To see where the density of Y5Pb3 (P6_3/mcm) comes to 7.476 g/cm³ within 0.020 g/cm³, I varied the biaxial strain in the (10-10) plane and calculated each case with PET-OMAD-S in UPET. Of all the settings, only 0, +1, +2 and +3 % are open to me for runs.

Starting at 0 %, I got a value of 7.791 g/cm³.
The value so far was too high. Since stretching a crystal usually lowers its density, I knew which side to go to, and the next run at +2 % gave 7.574 g/cm³.
The last two runs, joined by a straight line, point to about +2.9 %. I went with +3 %, the closest I could do, which gave 7.466 g/cm³.
This meets the target of 7.476 g/cm³ within the tolerance, and I ended the search after three runs.